## A target minimum direct gap among crystals of space group Pm

Here's a search through 13 crystals of space group Pm for a minimum direct gap of 2.04 eV (tolerance 0.10 eV). Each minimum direct gap is a PBE calculation in SIESTA 5.4.2, done one candidate at a time. For each candidate, the volume per atom is already available from earlier calculations:

| candidate | volume per atom (Å³) |
|---|---|
| YBiH2O4 | 12.25 |
| MgCd3SeS3 | 26.45 |
| Mg3HgSeS3 | 25.03 |
| ZrHfTi2O8 | 18.80 |
| MgZnO2 | 12.37 |
| AlIn3As2P2 | 26.59 |
| MgZn3SeS3 | 22.20 |
| Hf3Si3N8 | 13.46 |
| BaZr2PbO6 | 15.11 |
| Ge2SiN4 | 12.20 |
| LiAgCO3 | 12.24 |
| MgZn3O4 | 12.33 |
| MgHg3SeS3 | 27.12 |

What helps here is that, in earlier results for crystals of space group Pm, a larger volume per atom has mostly come with a smaller minimum direct gap. So the volume per atom can guide which one to check. First up: BaZr2PbO6, with a minimum direct gap of 3.47 eV. Since the result is above the target, I picked a crystal with a larger volume per atom, Mg3HgSeS3 with 25.03 Å³, and got 1.49 eV. Going by a straight line through the last two results, the target sits at roughly 22.27 Å³ in volume per atom. Next is MgZn3SeS3 (22.20 Å³), the closest match left, at 2.03 eV. It's within the tolerance, so this is the one. Total: three runs.